We look for the strain along [001] under uniaxial stress that brings the density of Na2Bi2SeS3 (Imm2) to 5.72 g/cm³, to within 0.01 g/cm³, with PET-OMat-S+D3(BJ) calculations run in UPET. Only -1.6, -0.8, 0, +0.8 and +1.6 % are available as settings for the runs.

The run at +1.6 % comes first and returns 5.57 g/cm³. The value so far is too low. Since stretching a crystal usually lowers its density, the next setting is 0 %, which gives 5.65 g/cm³. A linear estimate based on the last two runs gives about -1.40 %. The closest setting available is -1.6 %, with 5.73 g/cm³. The result is close enough to 5.72 g/cm³, and the search ends here.